**Minimum direct gap of MgZnSn2O6 (R3) as a function of biaxial strain in the (0001) plane**

At which biaxial strain in the (0001) plane does the minimum direct gap of MgZnSn2O6 (R3) come to 2.01 eV, within 0.02 eV? Calculations with PBEsol in Quantum ESPRESSO 7.5 are used to answer this. Only the following settings can be computed: -2, -1, 0, +1 and +2 %.

Starting at 0 %, the result is 2.09 eV.

The result lies above the target. With only one run the trend is unknown, so -1 % is tried next and gives 2.16 eV.

A linear estimate based on the last two runs gives roughly +1.1 %. The next run uses +1 %, nearest to that, and yields 2.00 eV.

This meets the target within the tolerance. The search ends after three runs.